Finding the biaxial strain in the (001) plane that gives BaAsF (Cmcm) the wanted density

Question for this entry: at which biaxial strain in the (001) plane does the density of BaAsF (Cmcm) come to 5.50 g/cm³ (within 0.02 g/cm³)? I answer it with r2SCAN+SOC runs in the unnamed code. I can only run the calculations at -2, -1, 0, +1 and +2 %.

The first run, at 0 %, gives 5.33 g/cm³. So far the result is too low. I know that stretching a crystal usually lowers its density, so the next setting to try was −1 %. It gave 5.42 g/cm³. The last two runs, joined by a straight line, point to about −1.9 %. The closest I can take is −2 %, which gives 5.51 g/cm³. Good enough: the result is within tolerance, and I made three runs in total.